Among 12 crystals of space group P-3m1, a crystal with a band gap of 3.45 eV within 0.20 eV is sought. The candidates are calculated one after another with BLYP in SIESTA 5.4.2. The geometries used here had been obtained beforehand by relaxation with PBEsol.

The following table gives the mean atomic mass of every candidate, which is known in advance.

| candidate | mean atomic mass (u) |
|---|---|
| Al3Cu2 | 41.61 |
| Co3Cu2 | 60.78 |
| Mg2SnO4 | 33.05 |
| SrNb2Pb3O9 | 69.27 |
| Mg2GeO4 | 26.46 |
| SrCa3Nb2O9 | 35.84 |
| Mg2SiO4 | 20.10 |
| Mg2TiO4 | 22.92 |
| Sc3Au2Rh | 105.29 |
| Zr4Al2CN | 55.61 |
| Ni2RuSi6 | 43.00 |
| Ba3SrNb2O9 | 55.29 |

Earlier results indicate that, within crystals of space group P-3m1, the band gap mostly falls as the mean atomic mass rises: those with a higher mean atomic mass have a smaller band gap. The search was directed on this basis. A value of 2.98 eV is found for the first candidate, Ba3SrNb2O9. The result lies below the target. Accordingly, Ni2RuSi6, whose mean atomic mass of 43.00 u is lower, is calculated next and gives 0.00 eV. Contrary to expectation, the calculation of Ni2RuSi6 moves the result away from the target. The mean atomic mass is thus not all that counts, and the search is continued. To raise the result, a crystal with a lower mean atomic mass is selected: Mg2TiO4 (22.92 u). Its calculation yields 4.46 eV. A linear estimate from the two most recent results suggests a mean atomic mass of roughly 27.47 u. The closest candidate left is Mg2GeO4, at 26.46 u, which yields 3.58 eV. The target of 3.45 eV is reached within the tolerance, and the search was completed after four runs with this crystal.